**Search over pressure for a chosen volume per atom of ScGaO3 (R32)**

At which pressure does the volume per atom of ScGaO3 (R32) come to 11.002 Å³, within 0.040 Å³? Calculations with PBE in the unnamed code answer this. Results are available for 0, 4, 8 and 16 GPa, and nowhere in between.

The search opens with a run at 8 GPa, which gives 10.568 Å³. It is known that pressure lowers the volume per atom. With the current value too low, the next setting is 4 GPa, and it gives 10.773 Å³.

By a linear estimate from the last two runs, the target lies at about -0.5 GPa. Running at 0 GPa, the nearest available setting, gives 11.000 Å³. The run at 0 GPa meets the target with 11.000 Å³. In total, three runs were needed.